Dependence of the lattice parameter a of AlGaIn2O6 (R3) on share of In replaced by Sc

For AlGaIn2O6 (R3), the share of In replaced by Sc is sought that gives a lattice parameter a of 5.2680 Å to within 0.0050 Å. Each setting is evaluated with PBE in VASP 6.6.1. Calculations are available only at 0, 25, 50, 75 and 100 %, so the question can be answered only for these settings.

The first run, at 50 %, gives 5.2166 Å. Because the value falls short of the target and one run gives no direction, the next calculation is made at 100 %, with the result 5.1706 Å. Since the last step moved away from the target, the search turns to the other side, to 25 %, which gives 5.2411 Å. The last step moved in the right direction but not far enough. A run further on, at 0 %, gives 5.2648 Å. Since the target of 5.2680 Å is met within the tolerance, the search stops here.